### Search among crystals of space group Cmmm that contain oxygen by density

Calculations with MACE-MPA-0 in MACE, done for one candidate at a time, are used to find which of 10 crystals of space group Cmmm that contain oxygen has a density of 7.9 g/cm³, within 0.1 g/cm³. Known values of mean atomic mass for all candidates:

```
candidate   mean atomic mass (u)
NaNb2O5                     36.1
SiSn3O8                     42.7
WMoO6                       47.0
Zr2SnPb3O9                  71.1
SrZr2PbO6                   57.3
Ti2SnPb3O9                  65.3
HfSnO4                      60.2
Mg3SnO4                     32.0
Ge2Sn3O10                   44.1
IrSO                        80.1
```

Earlier results for crystals of space group Cmmm that contain oxygen show that those with a higher mean atomic mass mostly also have a higher density. This guides the choice of candidates. First comes Ge2Sn3O10, whose density comes out as 6.4 g/cm³. With the value below the target, SrZr2PbO6 is tried next for its higher mean atomic mass of 57.3 u. The result is 6.5 g/cm³. This is too low, so a crystal with a higher mean atomic mass comes next: Zr2SnPb3O9, whose mean atomic mass is 71.1 u. It gives 8.1 g/cm³. Next is Ti2SnPb3O9, with a mean atomic mass of 65.3 u, closest among the remaining candidates to the estimate of 69.4 u from a straight line through the last two results. It gives 8.3 g/cm³. Against the rule of thumb, Ti2SnPb3O9 moved the result away from the target. Clearly the mean atomic mass is not the only factor, and the search goes on. For HfSnO4, chosen for its lower mean atomic mass of 60.2 u after a result that was too high, the calculation gives 7.9 g/cm³. The target of 7.9 g/cm³ is met within the tolerance by this crystal, and no further candidates are needed.